Finding the biaxial strain in the (001) plane that gives Hf2SiGeO8 (I-4) a desired density

The question here is at which biaxial strain in the (001) plane the density of Hf2SiGeO8 (I-4) reaches 7.86 g/cm³, within 0.01 g/cm³. Calculations with SevenNet-l3i5 in SevenNet 0.13.0 are used to answer it. Calculations are available only at the following settings: -0.8, 0, +0.8 and +1.6 %.

A first calculation at +1.6 % yields 7.80 g/cm³.

With the result too low, we can rely on a simple physical fact: stretching a crystal usually lowers its density. The setting that this suggests next is +0.8 %, and it gives 7.86 g/cm³. Since this agrees with 7.86 g/cm³ within the tolerance, the search is complete after two runs.